The question is which of 9 crystals that contain zinc has a shear modulus of 13.99 GPa, within 0.90 GPa. To answer it, the shear modulus is calculated with rVV10 in the unnamed plane-wave code, one candidate after the other.

Earlier calculations give the mean nearest-neighbour distance for every candidate, as shown in the table.

```
candidate,structure,mean nearest-neighbour distance (Å)
MnZnCl4,C2/m,2.513
Zn2HgS3,P1,2.369
ZnMoO4,C2/c,1.855
ZnHg2S3,P1,2.376
ZnCdC2N4,R-3m,1.503
ZnCoSe2,P-4m2,2.499
ZnPbTe2,P6_3mc,2.803
MnZnBr2Cl2,C2/m,2.560
ZnWO4,P2/c,1.891
```

For crystals that contain zinc, earlier results suggest that the mean nearest-neighbour distance and the shear modulus tend to move in opposite directions. Candidates with a larger mean nearest-neighbour distance are therefore expected to have a lower shear modulus.

We start with ZnCdC2N4, which gives 21.57 GPa. Since the value is too high, we turn to ZnMoO4, with a larger mean nearest-neighbour distance of 1.855 Å. The result is 33.92 GPa. Against expectation, ZnMoO4 gives a value further from the target, so the mean nearest-neighbour distance is only part of the picture. The search continues. Since the value is too high, we turn to MnZnCl4, with a larger mean nearest-neighbour distance of 2.513 Å. The result is 12.16 GPa. A linear estimate based on the last two results points to a mean nearest-neighbour distance of about 2.458 Å, and ZnCoSe2, the nearest remaining candidate at 2.499 Å, yields 13.49 GPa. This is the crystal that was sought, and no further candidates need to be checked.